We look for the thickness of a film with (110) faces that brings the band gap of SrTe (rock salt) to 2.260 eV, to within 0.030 eV, calculating with HSE06+D3(BJ) in VASP 6.6.1. Before these calculations, the structures were relaxed with a different method, PBEsol. Calculations were possible only at 4.7, 9.4, 14 and 18.7 Å.

Our first run is at 18.7 Å, and it comes out at 2.172 eV.

With the first run at an extreme setting and its value too low, every remaining setting lies on one side of it. Of these, we take 9.4 Å next, and it gives 2.467 eV.

With the target between the results at 9.4 Å and 18.7 Å, 14 Å is the natural next choice. It gives 2.258 eV.

Since the result now agrees with the target within the tolerance, no further runs are needed.